### Progress report: searching crystals of space group R3 for a given minimum direct gap

Among 10 crystals of space group R3, I am looking for one with a minimum direct gap of 5.25 eV, within 0.10 eV. I calculate the minimum direct gap one candidate at a time with PBE0@PBE in GPAW. I did not relax the structures in this step. They come from an earlier relaxation with r2SCAN. For every candidate I already have the mean atomic mass, given in this table.

| candidate | mean atomic mass (u) |
|---|---|
| Zn2SiSnO6 | 37 |
| MgHfCdGeO6 | 48 |
| CsHgAs3O6 | 59 |
| NaNb2AgO6 | 41 |
| NaLiNb2O6 | 31 |
| MgCdGeSnO6 | 42 |
| CsZnAs3O6 | 47 |
| CsCdAs3O6 | 51 |
| Mg2HfGeO6 | 40 |
| Mg2SiGeO6 | 25 |

For crystals of space group R3, the minimum direct gap is mostly smaller where the mean atomic mass is higher, according to earlier results. This guided my choice.

The first candidate is CsZnAs3O6, with a minimum direct gap of 5.13 eV. The value is too low. So the next pick is MgCdGeSnO6, whose mean atomic mass is lower, at 42 u. It gives 4.00 eV. Against the rule of thumb, MgCdGeSnO6 took the result further from the target. The mean atomic mass is clearly not the only factor, and the search goes on. Since the result is too low, I moved to NaLiNb2O6, whose mean atomic mass is lower at 31 u. The result is 5.95 eV. From a linear estimate over the last two runs, the mean atomic mass should be about 35 u. The closest remaining candidate is Zn2SiSnO6 at 37 u, which gives 5.18 eV. This is the crystal I was looking for, so the search ends after four runs.